Calculations with SevenNet-0 in SevenNet 0.13.0 are used to find, among 13 crystals that contain lead, one with a shear modulus of 42.8 GPa within 2.0 GPa. Each calculation treats a single candidate. For each candidate, the table below gives the mean nearest-neighbour distance obtained in previous calculations.

```
candidate            mean nearest-neighbour distance (Å)
Cs4Sn3PbF12 (Im-3m)                                2.601
BaPbSeS (R3m)                                      3.131
La2HfPbO6 (R-3)                                    2.202
SiGeSnPb (Pmm2)                                    2.669
HfTiPb2O6 (P4/mmm)                                 2.167
Ca6SnPbO2 (Fm-3m)                                  2.631
MnPbSe2 (I4_1/amd)                                 2.847
Sc4CdPb (P-6m2)                                    3.010
Sc2SnPbO6 (R3)                                     2.117
SnPb6Te7 (R-3)                                     3.253
CdRh2Ge2Pb (Cm)                                    2.658
TiTaPb2O6 (P4/mmm)                                 2.153
ScPb2SbO6 (Fm-3m)                                  2.185
```

Within crystals that contain lead, those with a larger mean nearest-neighbour distance have in earlier results mostly shown a lower shear modulus. The next candidate is chosen with this in mind.

1. SiGeSnPb is calculated first and gives 13.2 GPa.
2. Being below the target, the result points to a crystal with a smaller mean nearest-neighbour distance. For ScPb2SbO6, with 2.185 Å, the calculation gives 74.1 GPa.
3. The value lies above the target. Choosing a larger mean nearest-neighbour distance, the next candidate is CdRh2Ge2Pb at 2.658 Å, giving 14.1 GPa.
4. The result falls short of the target. The next candidate is therefore Cs4Sn3PbF12, whose mean nearest-neighbour distance is smaller at 2.601 Å. Its result is 16.0 GPa.
5. Too low a result calls for a smaller mean nearest-neighbour distance. The candidate La2HfPbO6, at 2.202 Å, gives 37.6 GPa.

For the target of 42.8 GPa, the required mean nearest-neighbour distance lies between 2.185 Å and 2.202 Å, as follows from the results collected and the rule applied in the search. No untried candidate has a mean nearest-neighbour distance within these bounds, so the search closes with no match. The closest result was that of La2HfPbO6, 37.6 GPa.